This entry tracks the search for the biaxial strain in the (0001) plane that brings the band gap of YScB2O6 (R-3) to 5.034 eV, within 0.010 eV, using r2SCAN calculations in VASP 6.6.1. We only have calculations at 0, +1, +2 and +3 %, so those are the settings to choose from.

At 0 %, the first result is 5.168 eV.

An extreme setting was tried first. The value there is too high. Only one direction is left open. Setting +1 % is run next. It yields 5.108 eV.

From the last two runs, a linear estimate gives roughly +2.2 %. The next run is at +2 %, the nearest available, and gives 5.036 eV.

It is within the tolerance, so the search is done after three runs.